This search aims to find the pressure at which Rb2KNb3O9 (P3m1) attains a lattice parameter c of 6.979 Å, to within 0.010 Å, using r2SCAN calculations in VASP. Runs were possible at 0, 3, 6 and 12 GPa and at no other settings, which limits the question to these points.

The first run, at 0 GPa, gives 7.069 Å. The value so far was too high. Because pressure usually shortens the lattice parameters, the next run used 3 GPa, which gave 7.003 Å. Continuing in the same direction, a run at 12 GPa gives 6.865 Å, since the last step had not gone far enough. Because the target lies between the results for 3 GPa and 12 GPa, we place the next run at 6 GPa, which gives 6.949 Å. Although the results for the adjacent settings 3 GPa and 6 GPa enclose the target of 6.979 Å, both lie outside the tolerance, so the search found no suitable setting. The closest is 3 GPa, with 7.003 Å, and a straight-line estimate puts the crossing at about 4.3 GPa.